**Screening films that contain silicon by work function**

There are 11 films that contain silicon to choose from. We want one with a work function of 4.393 eV, give or take 0.040 eV. We calculate one candidate at a time with PBE in VASP.

We already have the mean nearest-neighbour distance for each candidate from earlier calculations. Here they are.

```
candidate          crystal structure                     film  mean nearest-neighbour distance (Å)
ZrCuSiAs(100)                 P4/nmm                    3.7 Å                               2.4869
TiSiGe(110)                     F222                    4.3 Å                               2.5183
CoIrMo2Si2(110)                    –   8 Å, Ir at the surface                               2.3759
CoNiPt2Si2(11-20)                R3m                    7.7 Å                               2.2945
Ni3Pt2Si(110)                      –  12 Å, Si at the surface                               2.5103
NiIrSi2(100)                  Pmn2_1                    5.2 Å                               2.3100
CoNiSi4(100)                    C2/m                   18.6 Å                               2.3038
SiC(010)                          Cm                    8.4 Å                               1.7201
WMoSi4(100)                        –   8 Å, Si at the surface                               2.5486
CoNiSiGe(001)                 P2_1/m                   11.9 Å                               2.2938
ZrSi(010)                       Pnma                    5.7 Å                               2.5532
```

Earlier results for films that contain silicon show a trend. Those with a larger mean nearest-neighbour distance mostly have a smaller work function. I used this to choose the next candidate.

1. Our first candidate is ZrSi(010), with a calculated work function of 3.740 eV.
2. Since the result is too low, we look for a smaller mean nearest-neighbour distance. CoNiSiGe(001) has 2.2938 Å. Its result is 4.420 eV.

This is within the tolerance. So this crystal is the one, found after two runs.